This search concerns ZrNbSi2 (Pmmm). We want the pressure at which its lattice parameter a is 3.654 Å, within 0.002 Å. All runs use PET-OMAD-S in UPET. Pick the setting from this list: 0, 2.5, 5, 7.5 and 10 GPa. Other values cannot be run.

The first run is at 0 GPa. It gives 3.670 Å. So far the result is too high. We use a known fact here: pressure usually shortens the lattice parameters. This points to 2.5 GPa, which gives 3.665 Å.

We draw a straight line through the last two results. It meets the target at about 8.0 GPa. We run at 7.5 GPa, the closest setting we have, and get 3.650 Å. From the last two runs, a straight line points to about 6.2 GPa. We use 5 GPa, the nearest available setting. The result is 3.660 Å. The target 3.654 Å lies between the results for 5 GPa and 7.5 GPa. These two settings are neighbours. Neither result is within the tolerance. The closest is 7.5 GPa, with 3.650 Å. A straight line between the two results reaches the target at about 6.5 GPa.

For reference, the table below lists the runs in the order in which they were carried out.

```
pressure (GPa)	a (Å)
0	3.670
2.5	3.665
7.5	3.650
5	3.660
```